The minimum direct gap of SiC (wurtzite) should come to 5.3 eV, within 0.1 eV. The thickness of a hydrogen-capped film with (10-10) faces that achieves this is sought with PBE0@PBE in GPAW 26.7.0. The crystal structures were relaxed beforehand with PBEsol. Runs are possible only at 5.3, 8, 10.7 and 13.3 Å.

Starting at 8 Å yields 4.9 eV. The value falls short of the target. To find the direction, a second run is made at 13.3 Å. Result: 4.6 eV.

That moved away from the target. On the other side, at 5.3 Å, the value is 5.3 eV. That is within the tolerance of the target, so the search ends.

Below, each run from the text above appears in sequence.

| thickness (Å) | minimum direct gap (eV) |
|---|---|
| 8 | 4.9 |
| 13.3 | 4.6 |
| 5.3 | 5.3 |